Which thickness of a film with (110) faces gives CdTe (zinc blende) an electron affinity of 3.71 eV? The tolerance is 0.03 eV. Runs with HSE06 in VASP settle this. The structures used here come from an earlier relaxation with PBE. Each run must use one of the settings 4.7, 7, 9.3 and 11.7 Å.

Run one is at 7 Å. It gives 3.59 eV. The target is higher. With one run only, the way to go is unclear. The next run is at 9.3 Å. It gives 3.70 eV. This lies within the tolerance, and the search ends.